We want to find the biaxial strain in the (10-10) plane at which La4Zr3O12 (R-3) has a density of 6.393 g/cm³, give or take 0.010 g/cm³. To get there, we run PET-MAD-S 1.6 in UPET. We can only run it at -1.6, -0.8, 0, +0.8 and +1.6 %, so those are the settings to pick from.

First try: 0 %, which gives 6.498 g/cm³. The value so far is too high, and we know that stretching a crystal usually lowers its density. That points us to +1.6 %, which gives 6.367 g/cm³. The target lies between the results at 0 % and +1.6 %, so we try +0.8 %, which sits between them. It gives 6.432 g/cm³. We end up between +0.8 % and +1.6 %, two adjacent settings whose results straddle 6.393 g/cm³. Neither is close enough. If we pick the nearer, that's +1.6 % at 6.367 g/cm³, and a straight line between the two results crosses the target at around +1.28 %.

Here are all the runs from above, in the order we did them.

```
strain (%)  density (g/cm³)
0                     6.498
1.6                   6.367
0.8                   6.432
```